Which of 11 films that contain iodine has an electron affinity of 4.388 eV, within 0.100 eV? The electron affinity is calculated for one candidate at a time with HSE06@PBE in GPAW. All structures had first been relaxed with r2SCAN. The properties were then calculated with another method. From earlier calculations, the band gap of every candidate is already known:

```
candidate,crystal structure,film,band gap (eV)
BiSI(010),Pnma,4.2 Å,3.025
CsI3(001),Pnma,15.1 Å,2.765
Cs2ZrI6(111),Fm-3m,6.7 Å,3.273
CsICl2(10-10),R-3m,5.4 Å,3.203
KIO3(11-20),R3m,12.3 Å,4.223
InI(001),Cmcm,9.3 Å,2.332
Rb2ICl(110),P4/mmm,5.8 Å,4.645
RbAuI3(100),C2/m,17.6 Å,1.135
TlI(110),CsCl type,11.9 Å,2.440
CsRb2I3(001),–,"12 Å, Rb at the surface",4.575
Cs2PtI6(111),Fm-3m,6.5 Å,1.809
```

Earlier results for films that contain iodine show that those with a larger band gap mostly have a smaller electron affinity. This rule guides the choice of the next candidate.

1. The first candidate is Cs2PtI6(111). Its electron affinity comes out as 4.273 eV.
2. Too low. Following the rule of thumb, we pick RbAuI3(100), with a smaller band gap of 1.135 eV. The result is 4.427 eV.

The result lies within the tolerance around the target, which makes this crystal the answer to the search.